**A search through films with (11-20) faces for a specific band gap**

Out of 11 films with (11-20) faces, the goal is one with a band gap of 1.5 eV, within 0.2 eV. Candidates are calculated one after another with r2SCAN+D3(BJ)-ATM in the unnamed code. From earlier calculations we already know the mean nearest-neighbour distance of each candidate:

```
candidate         crystal structure    film  mean nearest-neighbour distance (Å)
KCaCO3F(11-20)                P-6m2   5.2 Å                               1.7686
RbSbF6(11-20)                   R-3  11.6 Å                               2.0198
SrTa2O6(11-20)                P-31m  10.6 Å                               1.9730
ScInN2(11-20)                  P3m1   3.6 Å                               2.0223
RbBrO3(11-20)                   R3m   6.1 Å                               1.9027
In4CdSb4S(11-20)                R3m   6.8 Å                               2.7183
VGe2(11-20)                  P6_222   4.0 Å                               2.4718
In4AsP3(11-20)                 P3m1  10.5 Å                               2.5384
ZnAlPS(11-20)                   R3m   9.6 Å                               2.2888
Ca2NCl(11-20)                  R-3m   9.0 Å                               2.4324
LaAlO3(11-20)                  R-3c  10.7 Å                               1.9680
```

What helps in picking candidates is that, for films with (11-20) faces, earlier results mostly pair a larger mean nearest-neighbour distance with a smaller band gap.

1. Starting with VGe2(11-20), the result is 0.0 eV.
2. We are below the target, so I chose ZnAlPS(11-20), which has a smaller mean nearest-neighbour distance (2.2888 Å). The calculation gives 2.1 eV.
3. A linear estimate from the last two results suggests a mean nearest-neighbour distance of about 2.3411 Å. Among those left, Ca2NCl(11-20) is closest with 2.4324 Å. Its result is 1.4 eV.

So this crystal is the one, found after three runs.